Screening films that contain magnesium by surface energy

The search is for a crystal among 13 films that contain magnesium whose surface energy is 1.35 J/m², within 0.06 J/m². Candidates are calculated one at a time with SevenNet-l3i5+D3(BJ) in SevenNet. From earlier calculations, the mean nearest-neighbour distances of the candidates are as follows.

| candidate | crystal structure | film | mean nearest-neighbour distance (Å) |
|---|---|---|---|
| Mg4ZnO5(100) | C2/m | 4.3 Å | 1.889 |
| MgZn3O4(010) | Cm | 4.9 Å | 1.921 |
| MgZnSe2(11-20) | R3m | 12.2 Å | 2.458 |
| MgO(001) | rock salt | 10.4 Å | 2.100 |
| MgTe(110) | zinc blende | 11.5 Å | 2.738 |
| MgTiO3(001) | C2/m | 12.7 Å | 1.907 |
| MgCdSeS(11-20) | R3m | 6.3 Å | 2.449 |
| MgHfTiO5(001) | C2/m | 10.1 Å | 1.923 |
| MgSiO3(11-20) | R3c | 4.8 Å | 1.785 |
| MgZnCdO3(100) | P2_1/m | 11.0 Å | 2.091 |
| Mg4TeSe3(010) | Cm | 8.6 Å | 2.547 |
| MgZnO2(11-20) | R-3m | 6.0 Å | 2.020 |
| MgPbO2(100) | P4/nmm | 4.8 Å | 2.059 |

Since earlier results for films that contain magnesium mostly pair a larger mean nearest-neighbour distance with a lower surface energy, the candidates are chosen accordingly.

The calculation for the first candidate, MgSiO3(11-20), yields 1.50 J/m².

Too high a result calls for a larger mean nearest-neighbour distance. The choice falls on Mg4ZnO5(100), whose mean nearest-neighbour distance is 1.889 Å, and it gives 3.26 J/m².

With Mg4ZnO5(100), the value moved away from the target instead of toward it. Evidently the mean nearest-neighbour distance is not the only factor, and the search goes on. To bring the value down, a crystal with a larger mean nearest-neighbour distance is needed. Mg4TeSe3(010), with 2.547 Å, gives 0.59 J/m².

By a linear estimate, a mean nearest-neighbour distance of about 2.360 Å should meet the target. Among the remaining crystals, MgCdSeS(11-20) lies nearest with 2.449 Å. Its result is 0.64 J/m².

Since the value is too low, MgO(001) is chosen next for its smaller mean nearest-neighbour distance of 2.100 Å. It yields 1.36 J/m².

The value matches 1.35 J/m² within the tolerance, so this is the crystal sought.